The task is to find the biaxial strain in the (001) plane at which the band gap of ZrHfO4 (P-4m2) reaches 4.132 eV, within 0.020 eV. Calculations with WC in SIESTA 5.4.2 answer this. Calculations are available only at -2, -1, 0, +1 and +2 %.

At +2 %, the first run gives 3.737 eV. A value that is too low came from the first run. That run used a setting at the end of the range. The remaining candidates all lie on one side. 0 % comes next. The result is 4.143 eV. The result matches the target of 4.132 eV within the tolerance. No further run is needed.